The question here: at what biaxial strain in the (0001) plane does the volume per atom of Zr3Si3N8 (R3) reach 11.62 Å³, within 0.04 Å³? We answer it with PET-OMat-S calculations in UPET. Only the settings -2.4, -1.2, 0, +1.2 and +2.4 % can actually be computed here.

At 0 %, the first result is 12.05 Å³.

The current value is too high. From physics, stretching a crystal usually gives it more volume, so the search moves on to -1.2 %. The result is 11.83 Å³.

From a linear estimate, the target should lie near -2.3 %. The closest setting available is -2.4 %, giving 11.62 Å³.

That meets the target, so we stop after three runs.